**Which of the crystals of space group C2/m that contain selenium has the wanted density**

Goal: among 10 crystals of space group C2/m that contain selenium, one with a density of 5.517 g/cm³, within 0.090 g/cm³. The density is calculated per candidate with PET-OMat-S in UPET 0.3.1. The following table gives the known mean atomic mass for each candidate.

| candidate | mean atomic mass (u) |
|---|---|
| Ge7TeSe6 | 79 |
| Fe2SeS | 56 |
| Cd2TeSe | 108 |
| Se | 79 |
| Ge6Se5S | 72 |
| Sn6Se5S | 95 |
| Pb2SeS | 131 |
| Mg5SeS4 | 33 |
| Pb6Se5S | 139 |
| Sn7TeSe6 | 102 |

Among crystals of space group C2/m that contain selenium, a higher mean atomic mass has mostly gone with a higher density in earlier results. The search uses this to choose candidates.

The first candidate is Pb2SeS. Its density comes out as 7.647 g/cm³. Since the value is above the target, the next choice is Se, whose mean atomic mass is lower at 79 u. The result is 5.487 g/cm³. With this result the target of 5.517 g/cm³ is met, and the search among the crystals is complete.